We want the pressure at which Te2C (Pbcn) has a band gap of 0.753 eV. A deviation of up to 0.050 eV is acceptable. The calculations use r2SCAN+D3(BJ) in the unnamed code. The allowed settings are 0, 0.5, 1 and 2 GPa, and no others.

We begin at 0 GPa. The result is 0.991 eV. The first setting lies at the end of the range. Its value is too high. So the search continues on the one side that is left, with 0.5 GPa. This gives 0.775 eV. This is within the tolerance. The search ends here.